Controlling the band gap of Sc2GaInO6 (R3) by biaxial strain in the (11-20) plane

For Sc2GaInO6 (R3), we seek the biaxial strain in the (11-20) plane at which the band gap comes to 3.837 eV within 0.003 eV, using PBE calculations in VASP 6.6.1. Before these calculations, the geometries were relaxed with PBEsol. Calculations are available only at -2, -1, 0, +1 and +2 %, so the answer must be chosen from these settings.

The first run, at 0 %, gives 3.815 eV.
The value is too low so far, and the direction of change is not yet known, so −1 % is tried next. The result is 3.836 eV.
With this result inside the tolerance, the search stops.